Here is the question. At which pressure does the lattice parameter a of W2SeS3 (P3m1) reach 3.142 Å, within 0.002 Å? We answer it with LDA calculations in GPAW. Nothing between the listed points is computed. The available settings are 0, 1.5, 3 and 4.5 GPa.

The first run is at 0 GPa. It gives 3.154 Å.

Right now we are too high. From physics, pressure usually shortens the lattice parameters. So the next run should use 1.5 GPa. That run gives 3.142 Å. That is close enough to the target. The search took two runs.